The question was at which pressure the density of HgI (I4/mmm) reaches 8.20 g/cm³, within 0.06 g/cm³. I answered it with r2SCAN+D3(BJ) calculations in GPAW 26.7.0. For the setting itself, the options are limited to 0, 1, 2 and 3 GPa.

First I tried 0 GPa and got 7.62 g/cm³.

With the current value too low, and given that pressure raises the density, the sensible next step was 2 GPa. It produced 8.33 g/cm³.

The results at 0 GPa and 2 GPa bracket the target, so 1 GPa came next. That gave 8.02 g/cm³.

Neither of the adjacent settings 1 GPa and 2 GPa gets within the tolerance, although 8.20 g/cm³ lies between what they give. The best of them is 2 GPa, with 8.33 g/cm³. By linear interpolation the target would be reached at about 1.6 GPa, which is not one of the available settings.